The task: among 11 crystals of four elements, find one whose effective electron mass is 0.281 mₑ, within 0.030 mₑ. We run PBE in SIESTA for one crystal at a time. The geometry of each crystal was relaxed earlier, using PBEsol. From earlier calculations, each candidate has a known band gap. The table collects them.

| candidate | band gap (eV) |
|---|---|
| LaSc2InO6 (R32) | 2.3 |
| Zr3HfPt4Ge4 (P-43m) | 1.2 |
| BaHf2PbO6 (Pm) | 3.7 |
| AlGaIn2O6 (Cm) | 1.7 |
| Al3In2As4P (Imm2) | 1.3 |
| Y4AlGaN6 (R3) | 2.1 |
| TaAlGe2O6 (Fm-3m) | 2.0 |
| ZnCdSeS (P3m1) | 0.8 |
| Mg2ZnCdO4 (P4mm) | 0.7 |
| MgSc4ZnO8 (F-43m) | 3.7 |
| Mg2Hg2TeSe3 (Pm) | 0.4 |

Earlier results for crystals of four elements link the two properties: a larger band gap mostly comes with a larger effective electron mass. This holds for crystals of four elements, and we use it to guide the choice.

We begin with BaHf2PbO6 and get 0.819 mₑ. We are above the target. So we look for a smaller band gap. TaAlGe2O6, at 2.0 eV, gives 0.276 mₑ. That is close enough to 0.281 mₑ. This crystal is the one we wanted.